The question is which strain along [010] under uniaxial stress gives Al3As2P (Cmc2_1) an electronic permittivity of 9.151, with a tolerance of 0.004. Runs with PBEsol in the unnamed code settle it. We can run the calculation only at -1.5, 0, +1.5 and +3 %.

The first run, at 0 %, gives 9.157.
The result lies above the target. Since a single run does not show the direction, we try +3 % next and obtain 9.242.
Moving the wrong way on the last step, we switch to −1.5 %, on the other side, and find 9.148.
This lies within the tolerance, and the search ends after three runs.
To reach exactly 9.151, interpolation between the runs suggests about −1.00 %.

All runs from the preceding discussion appear in the table below in the order of their execution.

\begin{tabular}{lr}
\hline
strain (\%) & electronic relative permittivity \\
\hline
0 & 9.157 \\
3 & 9.242 \\
-1.5 & 9.148 \\
\hline
\end{tabular}